Among 11 crystals of space group P2_1, we want one with a band gap of 4.6 eV, accepting a deviation of up to 0.2 eV. The candidates are run one by one with r2SCAN in VASP 6.6.1. For each candidate, the mean nearest-neighbour distance is known from previous calculations, as listed below.

| candidate | mean nearest-neighbour distance (Å) |
|---|---|
| LiAgGeS3 | 2.2824 |
| Pd2Sb2PCl | 2.5269 |
| ZrGeO4 | 1.9056 |
| IrRuSiGe | 2.3816 |
| KAgGeS3 | 2.4068 |
| NaAgGeS3 | 2.3371 |
| AlGaInN3 | 1.9429 |
| La2YAlO6 | 2.0179 |
| ScTaO4 | 2.0165 |
| ZrSnTeS3 | 2.4711 |
| PtRuSiGe | 2.5284 |

For crystals of space group P2_1, previous results suggest that the mean nearest-neighbour distance and the band gap tend to move in opposite directions: a larger mean nearest-neighbour distance mostly means a smaller band gap. The search makes use of this.

The search begins with KAgGeS3, with a band gap of 2.4 eV. That is too low, so the next candidate should have a smaller mean nearest-neighbour distance. We chose La2YAlO6, whose mean nearest-neighbour distance is 2.0179 Å, and it gives 4.6 eV. This is within the tolerance, so this crystal is the one sought.